**Reaching a chosen density in BaSrRu2O6 (Fm-3m) by adjusting biaxial strain in the (111) plane**

At which biaxial strain in the (111) plane does the density of BaSrRu2O6 (Fm-3m) reach 7.194 g/cm³, within 0.006 g/cm³? To answer this, calculations with PBEsol in VASP are run at several settings. In answering it, we can draw only on calculations at -1.5, -1, -0.5 and 0 %, the settings at which runs are possible.

The first run, at 0 %, gives 7.074 g/cm³.
The result up to this point is too low. It is known that stretching a crystal usually lowers its density, so the setting has to be shifted accordingly, and with -1 % the calculation gives 7.155 g/cm³.
A straight line through the last two runs reaches the target at about -1.48 %. The nearest available setting is -1.5 %, and there the result is 7.196 g/cm³.
This lies within the tolerance of the target, so the search ends here.